# A target energy above the bulk among sheets that contain niobium

Among 8 sheets that contain niobium, which has an energy above the bulk of 0.534 J/m²? We accept a deviation of 0.010 J/m². The energy above the bulk comes from PET-OMat-S+D3(BJ) calculations in UPET 0.3.1, one candidate at a time. Each candidate's mean nearest-neighbour distance, taken from earlier calculations:

\begin{tabular}{lrr}
\hline
candidate & form & mean nearest-neighbour distance (Å) \\
\hline
NbSe2Br2 & 2 layers & 2.552 \\
NbBiC2 & single layer & 2.132 \\
Nb2O5 & single layer & 1.862 \\
NbBiSe2S2 & single layer & 2.534 \\
NaLiNb2Br12 & single layer & 2.560 \\
NbSeSBr2 & 2 layers & 2.466 \\
Nb3Br8 & 3 layers & 2.632 \\
LaNbN2Cl2 & 2 layers & 2.332 \\
\hline
\end{tabular}

Earlier results for sheets that contain niobium link the two properties: a larger mean nearest-neighbour distance usually means a lower energy above the bulk. We use this to choose.

LaNbN2Cl2 is tried first. Its energy above the bulk is 0.315 J/m². This lies below the target. We move to a smaller mean nearest-neighbour distance and pick Nb2O5 (1.862 Å). It gives 0.535 J/m². So this crystal is the one. The search took two runs.